The search covers 12 crystals of space group R3m. The goal is a band gap of 0.550 eV within 0.100 eV, calculated for each candidate in turn with HSEsol in VASP. You start from structures that were already relaxed with PBE. For each candidate you already know the mean atomic mass, as listed here.

| candidate | mean atomic mass (u) |
|---|---|
| AlSb4P5 | 66.89 |
| MgSnN2 | 42.76 |
| MgAlGaO4 | 26.43 |
| BaTiO3 | 46.64 |
| Zr4SeS7 | 55.69 |
| ZnGeN2 | 41.51 |
| SiGe3 | 61.49 |
| VAlC2 | 25.49 |
| MgGeN2 | 31.24 |
| Al2SbAs | 62.66 |
| MgSiN2 | 20.10 |
| Al2CS | 24.51 |

The choice follows a trend from earlier results for crystals of space group R3m. Where the mean atomic mass is higher, the band gap is mostly smaller. You start with Al2SbAs, which gives 1.002 eV. That is too high, so the next candidate has a higher mean atomic mass: AlSb4P5, with 66.89 u. It gives 0.579 eV. The value is close enough to 0.550 eV, so this crystal is the answer.